At which biaxial strain in the (0001) plane does the mean nearest-neighbour distance of In5SbP4 (R3m) reach 2.5970 Å? A deviation of 0.0009 Å is allowed. The runs use GFN1-xTB in tblite 0.8.0. The settings at which a calculation may be performed are restricted to -3, -2, -1 and 0 %.

At 0 %, the first run yields 2.5990 Å. So far the result was too high. It is known that stretching a crystal usually moves its atoms apart. That pointed to -2 % as the next setting. The run gave 2.5878 Å.

The results at -2 % and 0 % bracket the target. A run at -1 % lies in between. It gives 2.5947 Å. The available settings cannot reach 2.5970 Å. The target lies between the results of the neighbours -1 % and 0 %. Each result is outside the tolerance. The nearer one belongs to 0 %: 2.5990 Å. On a straight line, the target would be reached at about -0.5 %.

The table below lists every run. The runs appear in the order in which they were made.

```json
[
  {"strain (%)": 0, "mean nearest-neighbour distance (Å)": 2.5990},
  {"strain (%)": -2, "mean nearest-neighbour distance (Å)": 2.5878},
  {"strain (%)": -1, "mean nearest-neighbour distance (Å)": 2.5947}
]
```